### Setting the volume per atom of CuScO2 (P6_3/mmc) through the choice of biaxial strain in the plane normal to [001]

For CuScO2 (P6_3/mmc), which biaxial strain in the plane normal to [001] brings the volume per atom to 12.79 Å³, within 0.03 Å³? Each trial is a PBEsol calculation in the unnamed plane-wave code. The available settings are 0, +0.75, +1.5, +2.25 and +3 %. There are no runs at any other setting.

At 0 %, the result is 12.53 Å³.

We know that stretching a crystal usually gives it more volume. With the current value too low, that points to +0.75 %, and the run there gives 12.67 Å³.

Draw a straight line through the last two points: it hits the target near +1.39 %. We take +1.5 %, the closest setting, and get 12.80 Å³.

That is close enough to 12.79 Å³, within the tolerance, so the search ends after three runs.